## Screening crystals that contain sulfur for minimum direct gap

Which of 16 crystals that contain sulfur has a minimum direct gap of 0.972 eV, to within 0.100 eV? The minimum direct gap is obtained candidate by candidate from G0W0@PBEsol calculations in VASP. Before these calculations, the structures had been relaxed using PBEsol. For each candidate, the mean atomic mass is available in advance:

```
candidate     structure  mean atomic mass (u)
SrZrSO2          P4/mmm                    49
Ti2AlTlS6          Pmm2                    52
KInS2              R-3m                    55
K2BaS2            P-3m1                    56
Mg3CdS4           P-43m                    39
VCu3S4            P-43m                    46
CdS            wurtzite                    72
CaSO4             F-43m                    23
Na2S       antifluorite                    26
Cu3TeS3Cl           R3m                    56
Na2Be3S4          P-6m2                    22
Al2S3              R-3c                    30
ZnS         zinc blende                    49
Sn4TeSeS2            Pm                    93
FeSeS            Pmn2_1                    56
NaPt2S3            R-3m                    85
```

The choice of candidates rests on a trend seen in earlier results for crystals that contain sulfur, where a higher mean atomic mass mostly comes with a smaller minimum direct gap.

The initial calculation, for CdS, yields 1.984 eV. A result above the target calls for a crystal with a higher mean atomic mass. The next candidate, NaPt2S3 (85 u), gives 1.718 eV. Since the result is too high, Sn4TeSeS2 is chosen next for its higher mean atomic mass (93 u). Its calculation yields 0.971 eV. The result matches the target of 0.972 eV within the tolerance, so this is the crystal that was looked for.